One candidate at a time, WC calculations in SIESTA give the effective electron mass of 9 crystals of space group Imm2, until one reaches 0.345 mₑ within 0.010 mₑ. Before these calculations, the crystal structures had been relaxed with PBEsol. The table lists the band gap of every candidate, taken from earlier calculations.

```
candidate     band gap (eV)
HfSiGeSnO8             2.08
ZnCdHgTe3              0.41
Ga5SbAs2P2             0.46
Al5SbAs2P2             0.87
YScGaN3                0.84
YScBN3                 0.76
Si2GeSn3N8             0.85
Al2Ga3Sb3As2           0.33
YScInN3                1.09
```

Within crystals of space group Imm2, earlier results link a larger band gap to a larger effective electron mass in most cases. This points the search to the next candidate. Starting with ZnCdHgTe3, we obtain an effective electron mass of 0.036 mₑ. To raise the result, we choose YScInN3, whose band gap of 1.09 eV is larger. The calculation gives 0.373 mₑ. A straight line through the last two results puts the target at a band gap of about 1.03 eV. Of the remaining candidates, Al5SbAs2P2 comes nearest, with 0.87 eV, and it gives 0.353 mₑ. That settles the search: this crystal is the one wanted.